Calculations with PBE+D3(BJ) in VASP 6.6.1 determine the minimum direct gap of 10 crystals that contain fluorine, one at a time, until one comes to 6.817 eV, within 0.200 eV. Before these calculations, all structures had been relaxed with PBEsol.

Below, each candidate is listed with its known mean atomic mass.

```
candidate  structure  mean atomic mass (u)
RbCOF3        P2_1/c                 28.41
BaIF          P4/nmm                 94.41
SrCdSbF       P4/nmm                 85.20
K2NaAlF6       Fm-3m                 24.22
BaZnAsF       P4/nmm                 74.16
LiCd5O3F5        R3m                 50.86
CaF2          Pmc2_1                 26.02
RbSeCF3       P2_1/c                 38.91
LiAgF4        P2_1/c                 31.80
CsRbPb2F6     P4/mmm                 74.68
```

Among crystals that contain fluorine, a higher mean atomic mass has mostly gone with a smaller minimum direct gap in earlier results. The search uses this to pick the next candidate.

1. For RbCOF3, the first candidate, the minimum direct gap comes out as 6.416 eV.
2. With the value too low, the next candidate is K2NaAlF6, with a lower mean atomic mass (24.22 u). It yields 7.176 eV.
3. Too high, so the search moves to a higher mean atomic mass. CaF2, with 26.02 u, gives 6.824 eV.

This crystal meets the target of 6.817 eV, so the search stops here.